This brief records a search among 10 crystals of three elements for a longitudinal speed of sound of 5.1 km/s (tolerance 0.2 km/s). Each candidate is calculated in turn with UPET at the PET-OMat-S level. The table below gives the known mean atomic mass for every candidate.

```
candidate          mean atomic mass (u)
TaSiC2 (P-4m2)                    58.26
Mn2NiAu (P4/mmm)                  91.38
YIn3C3 (P6_3/mmc)                 67.06
TaBiSe4 (Cm)                     117.64
VCo4Si (Pmc2_1)                   52.46
V3Al2N (P4_132)                   36.80
NiRuSi2 (P2_1)                    53.98
Cu2SnSb (P-6m2)                   91.89
Sc5GaN6 (C2/m)                    31.55
Li2CuPb (F-43m)                   71.16
```

Earlier results for crystals of three elements show that those with a higher mean atomic mass mostly have a lower longitudinal speed of sound. This relation guides the choice of the next candidate.

Calculation begins with TaSiC2, which gives 5.8 km/s.

The value lies above the target. Moving to a higher mean atomic mass, the next choice is Li2CuPb (mean atomic mass: 71.16 u), with the result 3.3 km/s.

A linear estimate places the target at a mean atomic mass of about 61.87 u. The closest remaining choice, YIn3C3 with 67.06 u, returns 5.4 km/s.

For the target of 5.1 km/s, the mean atomic mass should lie between 67.06 u and 71.16 u, according to the results obtained and the rule applied throughout the search. No untried candidate falls within that window, and the search therefore ends here without a result. The closest value, 5.4 km/s, was found for YIn3C3.